### Matching a set Young's modulus among crystals of space group R3m

The question is which of 12 crystals of space group R3m reaches a Young's modulus of 51.9 GPa, within 2.0 GPa. Candidates are calculated one after another using PET-OMAD-S in UPET. Known volume per atom of the candidates, taken from earlier calculations:

| candidate | volume per atom (Å³) |
|---|---|
| AlBAs2 | 18.2 |
| Ti2Ta2NbSi5 | 16.3 |
| NbVPC | 12.3 |
| InAg3Au | 17.8 |
| NaScTeS | 23.5 |
| Al3InP4 | 21.6 |
| Al3In2P5 | 22.4 |
| SnPb4Te4Se | 31.9 |
| Al2Ga5Sb3As4 | 25.3 |
| SiGePbC | 19.7 |
| Al2Ga5As4P3 | 21.6 |
| Ga3InSb3P | 27.6 |

Guide for the choice: in earlier results for crystals of space group R3m, volume per atom and Young's modulus mostly move in opposite directions, a larger volume per atom with a lower Young's modulus. NbVPC is calculated first and gives 244.4 GPa. Since the value is too high, SnPb4Te4Se is tried next for its larger volume per atom of 31.9 Å³. It gives 52.6 GPa. That matches the target of 51.9 GPa within the tolerance. Search done after two runs.